# Candidate crystals that contain tellurium for a prescribed band gap

We seek a crystal with a band gap of 1.13 eV, within 0.05 eV, among 11 crystals that contain tellurium. Each candidate is calculated in turn with r2SCAN, using GPAW 26.7.0.

The starting point is the formation energy of each candidate, taken from earlier calculations. The table lists them.

| candidate | formation energy (eV/atom) |
|---|---|
| ZnIn2Te2Se2 (Fmm2) | −0.6186 |
| MgSnTeSe (Ima2) | −0.6342 |
| CsKTiAg2Te4 (Pma2) | −0.8527 |
| HgZnTe2 (P4/mmm) | −0.1239 |
| GaInTe2 (P4/mmm) | −0.3001 |
| GaInCdTe4 (P222) | −0.4814 |
| Al4TeS3 (Pm-3m) | −0.3859 |
| ScGeSbTe2Se2 (I-4m2) | −0.5798 |
| LaCrTeO6 (P-31c) | −2.3855 |
| CdTe (wurtzite) | −0.5616 |
| In2TeSe (P4/mmm) | −0.1573 |

Earlier work on crystals that contain tellurium links the formation energy to the band gap inversely. Where the formation energy is higher, the band gap mostly falls. This guides the selection.

The first candidate is Al4TeS3. Its band gap comes out as 0.00 eV.

The value falls short of the target, so the search moves to a lower formation energy. The next candidate, CsKTiAg2Te4, has −0.8527 eV/atom. It yields 1.12 eV.

It meets the target of 1.13 eV within the tolerance. The search ends after two runs.